**Finding the share of Nb replaced by W at which Nb (bcc) reaches a target volume per atom**

We seek the share of Nb replaced by W at which the volume per atom of Nb (bcc) reaches 16.696 Å³ within 0.090 Å³, using calculations with PBEsol in VASP 6.6.1. Calculations are available only at 0, 25, 50, 75 and 100 %.

The first run, at 75 %, gives 16.057 Å³. Too low, but with one run the direction is unknown. A second run at 25 % gives 16.905 Å³.

The target lies between the results at 25 % and 75 %, so the next run is at 50 %, between them. It gives 16.472 Å³. The target of 16.696 Å³ falls between the results for 25 % and 50 %, two adjacent settings, and no available setting reaches it within tolerance. The closest run is 25 %, giving 16.905 Å³. Straight-line interpolation puts the target at roughly 37 %.